Finding a suitable bulk modulus among crystals that contain gallium

One by one, 12 crystals that contain gallium are calculated with PET-OMAD-S in UPET, with the goal of finding a bulk modulus of 113 GPa within 6 GPa.

For each candidate, the table below lists the mean nearest-neighbour distance obtained in earlier calculations.

| candidate | mean nearest-neighbour distance (Å) |
|---|---|
| Ga3InSb3P (R3m) | 2.5257 |
| Al2GaIn2As3P2 (Pm) | 2.4425 |
| Ga3In3Sb4As2 (Cm) | 2.6006 |
| AlGa3P2N2 (P3m1) | 2.0497 |
| ScGaCu2 (Heusler) | 2.6411 |
| VGaFe2 (Heusler) | 2.4443 |
| Ga2In2SbAs3 (Pmm2) | 2.5372 |
| YAl2GaN4 (I4/mmm) | 2.0365 |
| Al2GaIn3Sb6 (P3m1) | 2.7157 |
| ScGaO3 (R3c) | 1.9601 |
| GaAuBi2 (P4/mmm) | 3.1572 |
| AlGa2As3 (Cc) | 2.4544 |

Earlier results give a useful pointer here: among crystals that contain gallium, those with a larger mean nearest-neighbour distance tend, in most cases, to have a lower bulk modulus.

The first candidate is Ga3InSb3P, and its bulk modulus comes out as 52 GPa. Since the value is too low, we move to a crystal with a smaller mean nearest-neighbour distance, namely AlGa3P2N2 at 2.0497 Å. Its result is 109 GPa. With 109 GPa, AlGa3P2N2 meets the target of 113 GPa, and the search ends after two runs.